Which thickness of a film with (311) faces gives Li2O (antifluorite) the band gap I want

Goal: a band gap of 2.732 eV for Li2O (antifluorite), within 0.030 eV, by adjusting the thickness of a film with (311) faces. Calculations: LDA, GPAW. All structures come from an earlier relaxation with HSE06. The only settings available for runs are 5.5, 9.7, 13.8 and 18 Å.

The first run, at 13.8 Å, gives 2.831 eV. That is too high, and one run does not show which way to go, so I tried 18 Å. It gives 2.840 eV. Wrong direction. Next is 9.7 Å, on the other side, giving 2.751 eV. That is close enough to 2.732 eV, so I ended the search here.